Finding the biaxial strain in the (100) plane that gives Mg2VGaP4 (I-4) a chosen volume per atom

For Mg2VGaP4 (I-4), we look for the biaxial strain in the (100) plane at which the volume per atom comes to 21.781 Å³, within 0.020 Å³. Each run is a calculation with r2SCAN+D3(BJ)-ATM in the unnamed code. Calculations are available only at the following settings: -1, 0, +1 and +2 %.

At +1 %, the first calculation gives 21.933 Å³.

The value so far is too high. Since stretching a crystal usually gives it more volume, the next setting should lie on the side this indicates, so we try -1 %. It gives 21.617 Å³.

A linear estimate from the last two runs puts the target at about 0.0 %. The nearest setting we can use is 0 %, and it gives 21.779 Å³.

This lies close enough to the target, and we stop here.